This section records a search for the pressure at which the lattice parameter c of BaSrHf2O6 (Imm2) equals 5.7523 Å to within 0.0080 Å. All runs used PBEsol in Quantum ESPRESSO. My runs can be set up at 0, 5, 10 and 20 GPa and nowhere else.

I started at 0 GPa, which gives 5.8426 Å. So far the value is too high. Since pressure usually shortens the lattice parameters, I moved to 5 GPa, which gives 5.7959 Å. A straight line through the two latest runs points to about 9.7 GPa. The nearest available setting is 10 GPa, where I obtained 5.7564 Å. With this result the search is finished, after three runs in total.